The question is which of 11 crystals of space group P-6m2 has an effective electron mass of 0.413 mₑ, within 0.020 mₑ. I calculated the effective electron mass for one candidate at a time, with LDA in VASP 6.6.1.

I looked up the band gap for each candidate in earlier calculations. The table below lists them.

```
candidate  band gap (eV)
CsBa2PI2             1.0
NaTaSeS              0.5
Na3ICl2              2.3
YAlN2                0.5
InBAsN               0.6
CsBa2PCl2            1.0
LuZn3As2P            0.6
Lu2GaBiO6            1.3
La2ScAlO6            3.1
CsBa2PBr2            1.0
Sr2IBr3              2.9
```

For crystals of space group P-6m2, earlier results link the two properties. Those with a larger band gap mostly have a larger effective electron mass. I picked candidates on that basis.

The first candidate is Na3ICl2. Its effective electron mass comes out as 0.363 mₑ.

Too low, so I picked Sr2IBr3, whose band gap is larger at 2.9 eV. Its result is 0.403 mₑ.

So this is the crystal that meets 0.413 mₑ.